Target: density of ZrHfTi2S8 (P3m1) equal to 4.23 g/cm³ within 0.01 g/cm³, varying biaxial strain in the (0001) plane. Method PBE+D3(BJ), code GPAW. Only 0, +1.5, +3 and +4.5 % can be run, and nothing in between.

At 0 % the result is 4.33 g/cm³.

The value so far is too high. Since stretching a crystal usually lowers its density, the next setting to try is +3 %, which gives 4.13 g/cm³.

The last two runs, joined by a straight line, reach the target at roughly +1.5 %. At +1.5 %, the nearest possible setting, the result is 4.23 g/cm³.

That is within the tolerance of the target, so the search stops here after three runs.

Below is the complete record of runs, in chronological order.

```json
[
  {"strain (%)": 0, "density (g/cm³)": 4.33},
  {"strain (%)": 3, "density (g/cm³)": 4.13},
  {"strain (%)": 1.5, "density (g/cm³)": 4.23}
]
```